### Finding the strain along [0001] under uniaxial stress that gives Li2HfWO6 (R3) the wanted band gap

At which strain along [0001] under uniaxial stress does the band gap of Li2HfWO6 (R3) reach 3.05 eV, within 0.01 eV? We answer this with calculations using PBE in VASP. Only the settings 0, +1.2, +2.4 and +3.6 % can be used for the runs, so we have to pick from this list.

For a start, we try 0 %, which gives 3.07 eV.

Here is what we know so far: the first run used the end of the range, and its value is too high. The remaining settings all lie on one side of it. Trying +1.2 % next, we get 3.05 eV. We have hit the target of 3.05 eV closely enough, so no more runs are needed. In total the search took two runs.